# Matching a target minimum direct gap among crystals that contain palladium

The aim is to find, among 9 crystals that contain palladium, one whose minimum direct gap is 0.67 eV within 0.06 eV. Candidates are done one at a time, with r2SCAN in VASP 6.6.1. The structures were not relaxed with the method used here. They were relaxed with PBEsol first. The mean atomic mass of each candidate is listed below. These values are already known.

```
candidate   structure  mean atomic mass (u)
K2PdBr4        P4/mmm                 72.03
FePdAs2Se2       P2_1                 78.34
Li2PdO2          Immm                 30.46
Rb4PdPtC4        C2/m                 69.14
PdAs2            C2/c                 85.42
Rb2Pd3Se4        Fddd                 89.56
Na2PdH4        I4/mmm                 22.35
K2PdO2           Immm                 43.32
HgPdP4             Pc                 71.82
```

For crystals that contain palladium, earlier results link mean atomic mass and minimum direct gap. A higher mean atomic mass usually comes with a smaller minimum direct gap. The next candidate is chosen on this basis.

The first calculation, for Li2PdO2, gives 2.19 eV. The value is too high. So the next pick is PdAs2, whose mean atomic mass is higher, at 85.42 u. It gives 0.66 eV. Its value meets the target of 0.67 eV. This is the crystal that was looked for.